We search 9 crystals that contain sulfur for one with a band gap of 4.4 eV. A deviation of up to 0.1 eV is accepted. Each candidate is calculated in turn with G0W0@PBE in VASP 6.6.1. The structures used here were not relaxed with the same method. Their relaxation had been done with PBEsol. We know the mean atomic mass of each candidate in advance. The table shows these values.

| candidate | structure | mean atomic mass (u) |
|---|---|---|
| CaSO4 | I4_1/a | 22.7 |
| Mg3HgSeS3 | P3m1 | 56.1 |
| Mg2SeS | P3m1 | 39.9 |
| RuSO | Pmn2_1 | 49.7 |
| HfTiS4 | Pc | 59.1 |
| Tl3AsSeS2 | Cm | 118.7 |
| RbBiS2 | R-3m | 89.6 |
| AlGaIn2S6 | R3 | 51.9 |
| Ge2TeS | R3m | 76.2 |

Among crystals that contain sulfur, a higher mean atomic mass mostly goes with a smaller band gap. Earlier results show this. We use it to choose the next candidate.

CaSO4 is the first candidate. It gives a band gap of 9.2 eV. This is above the target. A higher mean atomic mass should help. Ge2TeS has a mean atomic mass of 76.2 u, and its result is 0.3 eV. The last two results define a straight line. That line reaches the target at a mean atomic mass of about 51.6 u. Of the candidates left, AlGaIn2S6 is nearest (51.9 u). It yields 1.8 eV. Since the result is too low, the next candidate has a lower mean atomic mass. It is Mg2SeS, whose mean atomic mass is 39.9 u. The calculation gives 4.4 eV. The result lies within the tolerance. So this is the crystal sought.